The task is to find the pressure at which Ta5CN4 (R-3m) has a mean nearest-neighbour distance of 2.177 Å, within 0.001 Å. For this, calculations are made with PBEsol in VASP 6.6.1. Runs are restricted to a fixed set of settings, namely 0, 1.5, 3 and 4.5 GPa.

The first run is made at 0 GPa, and a value of 2.183 Å is obtained. A value that is too high has been obtained. As pressure usually brings the atoms closer together, the next run is made at 3 GPa. This run yields 2.177 Å. The value of 2.177 Å found at 3 GPa lies within the tolerance, so the search is finished after two runs.